Finding the biaxial strain in the (010) plane at which CaH2 (Pnma) reaches a chosen band gap

For CaH2 (Pnma), we look for the biaxial strain in the (010) plane that brings the band gap to 4.156 eV, allowing a tolerance of 0.002 eV. Each run is a calculation with HSE06@PBE in GPAW 26.7.0. The crystal structures were relaxed beforehand with PBE. We should keep in mind that runs can only be made at the following settings: -2.4, -1.6, -0.8 and 0 %.

Starting at 0 %, we find 4.160 eV. With the first run at one end of the range and its value too high, there is only one direction left to search. -1.6 % comes next and yields 4.121 eV. With the target between the values at -1.6 % and 0 %, we choose -0.8 %, which sits between them, and get 4.155 eV. This is within the tolerance, and the search is complete after three runs.